We have 13 crystals of space group P-6m2. We look for one with a mean nearest-neighbour distance of 1.65 Å, within 0.03 Å. Each candidate is calculated separately with r2SCAN+D3(BJ), using the unnamed plane-wave code. For every candidate we already know the mean atomic mass. The table gives it.

| candidate | mean atomic mass (u) |
|---|---|
| TaWSe4 | 113.45 |
| GaInSeS | 73.89 |
| In2CdSnO6 | 55.68 |
| TiSiO4 | 23.32 |
| In2CdGeO6 | 51.07 |
| InCuSn2 | 103.95 |
| InCuAu2 | 143.08 |
| InCuPd2 | 97.80 |
| TaMoS4 | 67.52 |
| NbMoS4 | 52.85 |
| Ga4Te3Se | 92.58 |
| WMo3Se8 | 91.95 |
| In2CdSiO6 | 46.61 |

For crystals of space group P-6m2, earlier results link the two properties: a higher mean atomic mass mostly comes with a larger mean nearest-neighbour distance. This tells us which candidate to try.

First we calculate InCuPd2. This gives 2.62 Å. This is too high. So we pick a crystal with a lower mean atomic mass: TiSiO4, with 23.32 u. It gives 1.66 Å. The search ends here, since this crystal is the one we looked for.